## The pressure that brings TiWC (P3m1) to a chosen maximum zone-centre phonon frequency without LO shift

The goal is to find the pressure at which the maximum zone-centre phonon frequency without LO shift of TiWC (P3m1) comes to 710 cm⁻¹, give or take 2 cm⁻¹. The tool for this is r2SCAN, run in VASP. Runs were possible at a fixed set of values, namely 0, 2.5, 5 and 10 GPa.

The search begins at 0 GPa, which gives 677 cm⁻¹. The first result, from an end of the range, was too low. All remaining settings lie on one side of it. The next choice is 2.5 GPa. That run returns 686 cm⁻¹. A linear estimate from the last two runs puts the target near 9.2 GPa. We run at 10 GPa, the nearest setting. The result is 710 cm⁻¹. It lies within the tolerance of the target. No further run is needed.